The task was to set the biaxial strain in the (0001) plane so that Al2GaAs2P (P3m1) had a volume per atom of 23.5 Å³, within 0.1 Å³. Calculations with PBE in VASP answered it. The available settings were 0, +0.75, +1.5 and +2.25 %. No others could be used.

The first run was at 0 %. It gave 22.7 Å³. The current value was too low. The next step followed from the fact that stretching a crystal usually gives it more volume. We chose +1.5 %. It gave 23.2 Å³. We drew a straight line through the last two results. It hit the target near +2.40 %. We ran the closest setting, +2.25 %, and got 23.5 Å³. That met the tolerance. The search was over after three runs.